Volume per atom of TaPbS2 (P6_3/mmc) as a function of biaxial strain in the (0001) plane

The biaxial strain in the (0001) plane at which TaPbS2 (P6_3/mmc) attains a volume per atom of 21.538 Å³, within 0.040 Å³, is sought through calculations with PBE in Quantum ESPRESSO. Values exist only at -2.4, -1.6, -0.8 and 0 %, with no intermediate settings.

The first run, at 0 %, gives 22.150 Å³. The result is too high, and because stretching a crystal usually gives it more volume, the correction points toward -1.6 %. The run there gives 21.561 Å³. This meets the target of 21.538 Å³: at -1.6 % the value is 21.561 Å³, after two runs.